## Matching a required maximum zone-centre phonon frequency without LO shift within a set of elemental crystals

The task is to find which of 11 elemental crystals has a maximum zone-centre phonon frequency without LO shift of 1339.9 cm⁻¹, within 20.0 cm⁻¹. The maximum zone-centre phonon frequency without LO shift is calculated with r2SCAN+rVV10 in VASP, one candidate at a time.

The following table gives, for each candidate, the volume per atom obtained in earlier calculations.

```
candidate  structure  volume per atom (Å³)
Zr               hcp                23.307
Te            P3_221                34.398
Be               hcp                 7.914
C            diamond                 5.640
Ge           diamond                22.760
Te            P3_121                34.394
Sn           diamond                34.904
Fe               hcp                 9.812
Si           diamond                20.028
Yb               hcp                39.173
As              R-3m                21.940
```

Earlier results for elemental crystals show that those with a larger volume per atom mostly have a lower maximum zone-centre phonon frequency without LO shift. This guides the choice of the next candidate. For Zr, the first candidate, the calculation gives a maximum zone-centre phonon frequency without LO shift of 143.7 cm⁻¹. Too low. Following the rule of thumb, we choose C, whose volume per atom of 5.640 Å³ is smaller, and find 1326.1 cm⁻¹. Since the result is within the tolerance, the search has found its crystal.